Looking among crystals of the CsCl type for one with the wanted elastic constant C12

The question here is which of 10 crystals of the CsCl type has an elastic constant C12 of 79.0 GPa, within 8.0 GPa. The elastic constant C12 is calculated with PBEsol in Quantum ESPRESSO, one candidate at a time.

The table below lists the formation energy for each candidate, taken from earlier calculations.

| candidate | formation energy (eV/atom) |
|---|---|
| MgAu | -0.5954 |
| TlCl | -0.9704 |
| TlHg | -0.0160 |
| NbW | -0.0507 |
| YHg | -0.6138 |
| VMo | -0.1304 |
| LiAu | -0.4952 |
| OsSi | -0.4092 |
| FePt | -0.0236 |
| WSi | 0.0550 |

What helps here is that, for crystals of the CsCl type, earlier results show a higher formation energy mostly going with a higher elastic constant C12. I picked candidates on that basis.

The first calculation, for NbW, gave 174.9 GPa.

That is too high, so the next candidate has a lower formation energy: OsSi, with -0.4092 eV/atom. It gave 162.7 GPa.

Too high, so the search moved to a lower formation energy. The next candidate, YHg with -0.6138 eV/atom, gave 63.1 GPa.

From the two latest results, a straight line suggests a formation energy of roughly -0.5811 eV/atom. Among the remaining candidates, MgAu is closest with -0.5954 eV/atom. Its result was 84.4 GPa.

That matches the target of 79.0 GPa within the tolerance, so this is the crystal I was looking for. It took four runs to find it.